**Tuning the lattice parameter c of Si3Ge2SnC2 (Cm) by pressure**

Find the pressure at which Si3Ge2SnC2 (Cm) has a lattice parameter c of 7.23 Å, within 0.01 Å. The runs use WC in SIESTA. Only the settings 0, 1.5, 3 and 6 GPa can be used for runs.

We begin at 0 GPa and obtain 7.31 Å.

The value is too high. We know that pressure usually shortens the lattice parameters, so 3 GPa is the setting to try, and it yields 7.23 Å.

The result meets the target 7.23 Å within the tolerance, so no further run is needed.